# A search among crystals that contain scandium for a prescribed band gap

The target is a band gap of 0.4 eV, within 0.1 eV, among 11 crystals that contain scandium. The band gap is obtained for one candidate at a time from PBEsol calculations in Quantum ESPRESSO 7.5. The formation energy of each candidate is known from earlier calculations and is listed below.

```
candidate  structure  formation energy (eV/atom)
Y2Sc2InN5       I4mm                     -1.4957
ScTlSeS       P2_1/m                     -1.3274
Sc2TlP3        P-6m2                     -0.7192
Sc6CoTe2       P-62m                     -0.7121
La2ScAlO6     P4/mbm                     -3.4859
Sc6AlInN8       Pmm2                     -1.6725
La2ScInO6     P2_1/c                     -3.0961
LaYSc2O6       P-3m1                     -3.5736
ScAlN2      I4_1/amd                     -1.6209
ScAl2GaO6      P-3m1                     -2.9043
LaScIn2O6         R3                     -2.5803
```

Earlier results for crystals that contain scandium show that those with a higher formation energy mostly have a smaller band gap. This guides the choice of candidates.

The first crystal calculated is Sc2TlP3, with the result 0.0 eV.

The result lies below the target. Moving to a lower formation energy, the next candidate is ScTlSeS, at -1.3274 eV/atom, and it gives 0.5 eV.

The search is complete, since this crystal meets the target, 0.4 eV.